Using LDA in CP2K 2026.2, we search for the pressure at which the volume per atom of SnSb (P6/mmm) equals 24.721 Å³ within 0.100 Å³. The settings you can choose from are 0, 1.5, 3 and 6 GPa, and nothing in between can be run.

The first run, at 0 GPa, gives 26.897 Å³.

So far the value is too high. Since pressure lowers the volume per atom, the next run uses 1.5 GPa, which gives 26.243 Å³.

Drawing a straight line through the last two results, we expect the target at about 5.0 GPa. We run at the closest available setting, 6 GPa, and get 24.719 Å³.

The result is within the tolerance, and the search is finished after three runs.